Among 12 crystals that contain tungsten, the one with a formation energy of -2.2785 eV/atom, within 0.0300 eV/atom, was sought by calculating one candidate after another with r2SCAN+rVV10 in VASP.

For each candidate, the mean nearest-neighbour distance is already known from previous calculations and is shown below.

```
candidate         mean nearest-neighbour distance (Å)
WO3 (P-42_1m)                                    1.79
ZrWSe4 (P3m1)                                    2.62
Ta3WTe7S (Pm)                                    2.72
WMo3Se8 (Imm2)                                   2.53
W4TeSe4S3 (Pm)                                   2.47
W2Te3Se (P3m1)                                   2.67
ReWTeSe3 (P3m1)                                  2.56
WTeSe (P-3m1)                                    2.61
GaIn7WSe7 (P3m1)                                 2.60
W2TeSe3 (P3m1)                                   2.57
WMo3Se8 (Pmm2)                                   2.53
WMo3S8 (Pmm2)                                    2.40
```

For crystals that contain tungsten, previous results indicate that the formation energy is mostly higher when the mean nearest-neighbour distance is larger, and the search made use of this.

1. The first calculation, for ReWTeSe3, gives a formation energy of -0.2655 eV/atom.
2. Since the result lies above the target, the next candidate has a smaller mean nearest-neighbour distance. It is WO3, at 1.79 Å, and it gives -2.2829 eV/atom.

This is the crystal that was sought, and the search ends here.